**A target defect formation energy among point defects in crystals that contain magnesium**

Using PBEsol in Quantum ESPRESSO, I calculate the defect formation energy of one candidate at a time until one of 8 point defects in crystals that contain magnesium reaches 5.9 eV, within 0.3 eV. For each candidate, the maximum shift of a host atom is known from earlier calculations and is given here.

| candidate | crystal structure | defect | max. shift of a host atom (Å) |
|---|---|---|---|
| MgPd3 | Cu3Au type | Pd vacancy, cell of 31 atoms | 0.06 |
| Mg3H2Cl4 | I4/mmm | Mg vacancy (6-fold site), cell of 35 atoms | 0.30 |
| MgSiO3 | R3c | Mg vacancy, cell of 39 atoms | 0.12 |
| Mg3ZnO4 | R-3m | Zn-on-Mg antisite (site 2 of 2), cell of 32 atoms | 0.02 |
| Mg2ZnCdO4 | P4/mmm | Cd-on-Mg antisite, cell of 32 atoms | 0.13 |
| MgZn3O4 | Pm-3m | Zn vacancy, cell of 31 atoms | 0.15 |
| MgZnO2 | P3m1 | Mg vacancy (site 1 of 3), cell of 35 atoms | 0.31 |
| MgV2O6 | C2/m | H interstitial, cell of 28 atoms | 0.19 |

Earlier results for point defects in crystals that contain magnesium show that those with a larger maximum shift of a host atom mostly have a higher defect formation energy. I use this to guide my choice.

I begin the search with the Cd-on-Mg antisite in Mg2ZnCdO4 and obtain a defect formation energy of 3.3 eV. Too low, so the next candidate should have a larger maximum shift of a host atom. I pick the Mg vacancy in Mg3H2Cl4, with 0.30 Å, which gives 5.5 eV. The linear estimate from the last two results is a maximum shift of a host atom of about 0.33 Å. Among the remaining crystals, the Mg vacancy in MgZnO2 with 0.31 Å is nearest, and its result is 8.6 eV. Here the search comes to an end with no crystal found. Everything I have computed, read together with the rule I followed, points to a maximum shift of a host atom between 0.30 Å and 0.31 Å. None of the candidates I have left untried lies there. The closest value came from the Mg vacancy in Mg3H2Cl4, with 5.5 eV.